Selecting from crystals of four elements by effective electron mass

The aim is to find, among 13 crystals of four elements, a crystal whose effective electron mass is 0.26 mₑ within 0.05 mₑ. Each candidate is calculated in turn with PBEsol in SIESTA 5.4.2. Geometries come from a prior relaxation with r2SCAN. The table lists the band gap for each candidate, taken from earlier calculations.

| candidate | structure | band gap (eV) |
|---|---|---|
| Mg3Zn5CdSe9 | P31m | 1.492 |
| YScIn2N4 | I-4m2 | 1.139 |
| ZrHf2SiO8 | C222 | 3.830 |
| LuYAl2O6 | R3 | 4.041 |
| La2YSc3O9 | P3m1 | 2.999 |
| Cs4CdPb3Br12 | Im-3m | 1.500 |
| Cs2Tl2Br3Cl3 | Fmm2 | 0.607 |
| Si6Ge3Sn3N16 | P1 | 2.651 |
| LaScAl2O6 | I-42m | 3.024 |
| Cd12TeSe2S9 | P31m | 0.540 |
| Hf2SiSnO8 | Cmm2 | 2.784 |
| BaHfAl2O6 | P4/mmm | 2.016 |
| Hf2GeSnO8 | P2 | 3.079 |

For crystals of four elements, earlier results show that the effective electron mass is mostly larger when the band gap is larger, so the next candidate is chosen with that in mind.

1. Si6Ge3Sn3N16 comes first. Its effective electron mass is 0.34 mₑ.
2. That is too high, so a crystal with a smaller band gap comes next: BaHfAl2O6, with 2.016 eV. It gives 0.52 mₑ.
3. Contrary to the rule of thumb, BaHfAl2O6 lands further from the target. Band gap alone does not decide the outcome, and the search continues. Since the value is too high, Cs4CdPb3Br12 follows, with its smaller band gap of 1.500 eV. The result is 0.28 mₑ.

This crystal is the one that was looked for, so the search ends here.